For In8Te6SeS (Cmm2), the pressure is varied until the mean nearest-neighbour distance comes to 2.8963 Å within 0.0030 Å, with each run calculated by PBE in CP2K. At present, the calculations can be carried out at 0, 1.5, 3 and 4.5 GPa only.

The search begins at 4.5 GPa, which gives 2.8766 Å.
So far the result is too low. It is known that pressure usually brings the atoms closer together. Following this, the search moves to 3 GPa and obtains 2.8948 Å.
With this result inside the tolerance, no further runs are needed.